Sought here is the strain along [001] under uniaxial stress that gives GaAlN2 (P4/mmm) a band gap of 1.77 eV within 0.01 eV. The values come from G0W0@PBE in ABINIT. All crystal structures had been relaxed with PBE before these calculations. Sampling is restricted to -3, -2, -1 and 0 %, with nothing in between.

The search begins at -3 %, with a result of 1.89 eV.

Too high: that was the outcome of the first run, made at the end of the available range. With the search now confined to one side, -1 % is tried next and gives 1.77 eV. This falls within the tolerance, so the search for 1.77 eV ends with two runs.